## Tuning the volume per atom of AlGaIn2S6 (P-6m2) by pressure

Using GPAW with PBE, runs at several values of the pressure are made until the volume per atom of AlGaIn2S6 (P-6m2) is within 0.03 Å³ of 21.35 Å³. Runs are available only at the following settings: 0, 0.5, 1 and 2 GPa.

The first run, at 0 GPa, gives 21.50 Å³.
Going to 1 GPa is the natural next step, because the value is too high and pressure lowers the volume per atom. The run at 1 GPa gives 21.23 Å³.
A straight line through the last two runs reaches the target at about 0.56 GPa. The nearest available setting is 0.5 GPa, which gives 21.36 Å³.
This result is close enough to the target of 21.35 Å³, and the search stops after three runs.